Searching films that contain tungsten for a wanted density of states near the Fermi level

I looked for a crystal among 10 films that contain tungsten with a density of states near the Fermi level of 0.626 states/eV per atom within 0.020 states/eV per atom, calculating one candidate at a time with PBE in the unnamed plane-wave code. Below is the mean nearest-neighbour distance of each candidate, taken from earlier calculations.

```
candidate	crystal structure	film	mean nearest-neighbour distance (Å)
TaNbW(10-10)	–	8 Å, Nb at the surface	2.692
WMo(001)	Imma	18.0 Å	2.708
Ta5W2N7(11-20)	–	10 Å, W at the surface	2.162
ZrWSi2(010)	Pmc2_1	20.0 Å	2.535
WAs2(100)	C2/m	8.0 Å	2.581
CoWP(001)	Pnma	13.5 Å	2.257
Nb2WCN2(11-20)	P3m1	5.9 Å	2.100
WSiC2(11-20)	P6_3mc	7.8 Å	1.902
Ni3W2Si(10-10)	P6_3/mmc	8.2 Å	2.420
Pt2W10Si15Ge3(010)	–	12 Å, Pt at the surface	2.574
```

The choice of candidates rests on earlier results for films that contain tungsten: those with a larger mean nearest-neighbour distance mostly have a higher density of states near the Fermi level.

I started with WAs2(100). Its density of states near the Fermi level comes out as 0.690 states/eV per atom. Too high. I moved to a smaller mean nearest-neighbour distance with ZrWSi2(010) (2.535 Å), which gives 0.674 states/eV per atom. Above the target. Ni3W2Si(10-10) has a smaller mean nearest-neighbour distance, 2.420 Å, and gives 1.150 states/eV per atom. Contrary to expectation from mean nearest-neighbour distance, the result for Ni3W2Si(10-10) lies further from the target. The search continues with another candidate. Since the value is too high, the next choice is WSiC2(11-20), whose mean nearest-neighbour distance is smaller at 1.902 Å. The result is 0.294 states/eV per atom. A linear estimate through the last two results puts the mean nearest-neighbour distance at about 2.103 Å. The nearest remaining crystal, Nb2WCN2(11-20) at 2.100 Å, gives 0.629 states/eV per atom. This is the crystal in question. The search is finished after five runs.